Question: at which biaxial strain in the (0001) plane does the minimum direct gap of AlInAsP (R3m) reach 1.484 eV, within 0.020 eV? Answered by calculations with r2SCAN in VASP 6.6.1. Given: calculations can be carried out at 0, +1, +2 and +3 % and at no intermediate or further setting.

At +3 %, the first run gives 1.317 eV. Since the first run already sat at an end of the range and came out too low, every remaining candidate lies on one side of it. Next: +1 %. Result: 1.649 eV. A straight line through the last two runs reaches the target at about +2.0 %. The nearest available setting is +2 %, which gives 1.493 eV. The target is 1.484 eV, and this result is within the tolerance. Total: three runs.